**Uniaxial stress of CeIr3 (R-3m) as a function of strain along [11-20] under uniaxial stress**

We sought the strain along [11-20] under uniaxial stress at which the uniaxial stress of CeIr3 (R-3m) reaches −2.7 GPa within 0.4 GPa, using PET-OMat-S calculations in UPET. Calculations are available only at the following settings: -1.6, -0.8, +0.8 and +1.6 %.

At +0.8 %, the calculation gives 1.1 GPa. Because more stretching needs more tensile stress, a value that is too high indicates on which side the target lies. The next run was therefore made at −1.6 % and yielded −3.4 GPa.

The results at −1.6 % and +0.8 % bracket the target. A run at the intermediate setting −0.8 % gives −1.6 GPa. The search ends without a setting that meets the tolerance. The target of −2.7 GPa falls between the results obtained at −1.6 % and −0.8 %, which are adjacent among the available settings. The nearest value, −3.4 GPa, belongs to −1.6 %. A straight line between the two results would reach the target at about −1.29 %.